## Search over biaxial strain in the (001) plane for a target in-plane stress of Mn2Ir2SiSn (Pmn2_1)

Calculations with PBE in VASP were used to find at which biaxial strain in the (001) plane the in-plane stress of Mn2Ir2SiSn (Pmn2_1) came to 1.110 GPa, within 0.200 GPa. The calculations could be set up only at the following settings: -2, -1, +1 and +2 %.

The starting point was −2 %, where the value came out as −1.940 GPa. At this point the result was too low. It is known that more stretching needs more tensile stress, so the search moved to −1 %. This gave −1.066 GPa. The step had been in the right direction but too short. A run at +1 %, further along, gave 1.057 GPa. With 1.057 GPa at +1 %, the target was met and the search stopped after three runs.